We want the band gap of GeSnTeSe (Pmn2_1) to equal 0.603 eV, within 0.030 eV. The setting we vary is the biaxial strain in the (010) plane. Each run is a vdW-DF-C09 calculation in SIESTA 5.4.2. The crystal structures were relaxed before these calculations. This was done with another method, rev-vdW-DF2. Only the following settings can be chosen for a run: -3, 0, +1.5 and +3 %.

First we try 0 %. We obtain 0.224 eV. The target is higher than this. With only one run, the direction is unknown. So we also calculate at +3 %, which yields 0.593 eV. This result is within the tolerance. No more runs are needed.